This part looks for a crystal among 9 crystals with the cubic perovskite structure whose lattice parameter a is 5.419 Å, with a tolerance of 0.060 Å. Candidates are calculated one after the other with LDA, using VASP 6.6.1. Each candidate's mean atomic mass is known in advance and appears in the table below.

\begin{tabular}{lr}
\hline
candidate & mean atomic mass (u) \\
\hline
NaGeO3 & 29 \\
HfPbO3 & 87 \\
CsGeBr3 & 89 \\
KAuF3 & 59 \\
SrIrS3 & 75 \\
LaMgO3 & 42 \\
CsSnI3 & 126 \\
NaTiSe3 & 62 \\
NaMoO3 & 33 \\
\hline
\end{tabular}

For crystals with the cubic perovskite structure, previous calculations suggest that a higher mean atomic mass usually goes together with a larger lattice parameter a. The search made use of this trend. For the first candidate, KAuF3, the calculated lattice parameter a is 4.330 Å. The result lies below the target, so CsGeBr3 is tried next, as its mean atomic mass is higher (89 u). It gives 5.378 Å. CsGeBr3 reaches the target, with a value of 5.378 Å. In total, two runs were needed.